### Finding the biaxial strain in the (111) plane that gives TaC (rock salt) a chosen mean nearest-neighbour distance

The question is which biaxial strain in the (111) plane brings the mean nearest-neighbour distance of TaC (rock salt) to 2.223 Å, within 0.002 Å. Calculations with rVV10 in VASP answer it. Runs are possible only at -3.6, -2.4, -1.2 and 0 %.

Run one is at 0 %. It gives 2.255 Å. The value so far is too high. It is known that stretching a crystal usually moves its atoms apart. This points to -1.2 %. The run there gave 2.244 Å. Fitting a straight line to the last two points puts the target at about -3.5 %. The run at -3.6 %, the nearest option, gives 2.223 Å. This matches the target within the tolerance. The search ends here.